Finding the pressure that gives ZnSe (zinc blende) a chosen maximum zone-centre phonon frequency without LO shift

This part searches for a value of the pressure that brings the maximum zone-centre phonon frequency without LO shift of ZnSe (zinc blende) to 214.6 cm⁻¹. Results within 0.5 cm⁻¹ count as a match. The method is N12-SX, and the program is VASP 6.6.1. Results can be computed for 0, 0.5, 1 and 2 GPa, but not for any other setting.

I started at 2 GPa. This gives 219.7 cm⁻¹. A value above the target at the end of the range leaves only one direction open. The run with 1 GPa comes next and gives 214.7 cm⁻¹. This value is close enough to 214.6 cm⁻¹. No further runs are needed.